Dependence of the density of Al2CoNi (P4/mmm) on biaxial strain in the (001) plane

This search addresses the biaxial strain in the (001) plane at which Al2CoNi (P4/mmm) attains a density of 5.956 g/cm³ (tolerance 0.005 g/cm³), using UPET 0.3.1 at the PET-OMat-S level. The search was confined to the discrete settings 0, +1, +2 and +3 %.

A value of 6.016 g/cm³ results from the initial calculation at 0 %. The value obtained so far was too high. Since stretching a crystal usually lowers its density, the search was moved to +2 %, where 5.959 g/cm³ was obtained. This result is within the tolerance, so the search was concluded.